Among 10 crystals of space group C2/m that contain fluorine, we look for one with a volume per atom within 0.20 Å³ of 15.20 Å³. Calculations with PBEsol in VASP 6.6.1 are run for one candidate at a time.

Below, each candidate is listed with its mean atomic mass, which is known beforehand.

```
candidate,mean atomic mass (u)
Sr3CdF8,43.94
Mg3ZnF8,24.19
Mg6CdHgF16,31.78
Ba4P2ClF,83.21
InAsOF5,37.59
BaSr3F8,46.01
InPOF5,32.10
Li6H5F,5.47
Mg3CdH2F6,25.11
As4N3F3,39.87
```

In crystals of space group C2/m that contain fluorine, as earlier results show, the volume per atom is mostly larger where the mean atomic mass is higher. This points to which candidate to take. First, Ba4P2ClF is calculated. The result is 31.60 Å³. Since the value is too high, we choose Mg6CdHgF16, whose mean atomic mass is lower, at 31.78 u. Its result is 12.10 Å³. A linear estimate based on the last two results points to a mean atomic mass of about 39.96 u. We take As4N3F3, whose mean atomic mass of 39.87 u is closest among those left, and get 13.01 Å³. Too low. A higher mean atomic mass should help, so the next candidate is BaSr3F8, with a mean atomic mass of 46.01 u. It gives 16.78 Å³. A straight line through the last two results puts the target at a mean atomic mass of about 43.44 u. Among the remaining candidates, Sr3CdF8 comes nearest, with 43.94 u, and gives 15.23 Å³. The search is therefore complete after five runs, and this crystal is the answer.